Find the pressure at which Sn3PbS4 (R-3m) has a density of 6.303 g/cm³, within 0.030 g/cm³. The runs use r2SCAN in VASP 6.6.1. We may compute the crystal at 0, 1.5, 3, 4.5 and 6 GPa and at no other setting.

A first run at 3 GPa yields 6.044 g/cm³. Because pressure raises the density, a result that is too low calls for 4.5 GPa next. It gives 6.167 g/cm³. Drawing a straight line through the last two points puts the target near 6.2 GPa. We run the nearest setting, 6 GPa, and get 6.283 g/cm³. Close enough to 6.303 g/cm³, within the tolerance. Done.